Using PBEsol in Quantum ESPRESSO 7.5, we look for the strain along [001] under uniaxial stress at which the band gap of Si2GeO6 (C222) equals 4.52 eV to within 0.01 eV. We can run the calculation at 0, +1, +2 and +3 %, and at no other setting.

At 0 %, the first calculation gives 4.60 eV. Because the first run already sat at the end of the range and came out too high, every remaining setting lies on one side of it. We therefore continued with +2 % and obtained 4.52 eV. This meets the target of 4.52 eV within the tolerance, so no further runs are needed.